Here the target is an electron affinity of 3.6 eV, within 0.1 eV. There are 9 films that contain arsenic to choose from. We work through them one at a time with PBEsol in PySCF. The geometries come from an earlier relaxation with PBE.

Each candidate's band gap is already known from earlier work. Here they are.

```
candidate	crystal structure	film	band gap (eV)
Al3SbAs2(100)	I-4m2	8.3 Å	0.7
Al5SbAs3P(010)	Imm2	4.1 Å	1.3
In2AsP(100)	Pmn2_1	4.3 Å	1.7
In3SbAsP(100)	–	9 Å, As at the surface	0.5
AlInSbAs(11-20)	R3m	6.6 Å	0.3
AlBSbAs(11-20)	R3m	3.9 Å	1.3
Al2SbAs(11-20)	R3m	10.6 Å	0.5
Al5Sb2As3(110)	–	10 Å, Sb at the surface	0.2
In6BiSb2AsP2(100)	–	9 Å, Bi at the surface	0.2
```

For films that contain arsenic, earlier results link band gap and electron affinity. Where the band gap is larger, the electron affinity is mostly smaller. That steers the search.

First up is In3SbAsP(100), with a result of 4.2 eV.

This is above the target. Next comes Al5SbAs3P(010), whose band gap is larger: 1.3 eV. It gives 3.7 eV.

That matches 3.6 eV. The search ends after two runs.